Goal: find the isotropic strain at which GaN (wurtzite) has a band gap of 1.34 eV, within 0.03 eV. We use PBE calculations in the unnamed code. The data set covers 0, +0.6, +1.2, +1.8, +2.4 and +3 % and no other settings.

Run 1 is at +2.4 %. The result is 1.24 eV. The result is below the target. A second run at +1.2 % shows the direction. It gives 1.47 eV. By a straight line through the last two points, the target lies at about +1.88 %. Nearest setting: +1.8 %. Result: 1.36 eV. The result is within the tolerance, so no further run is needed.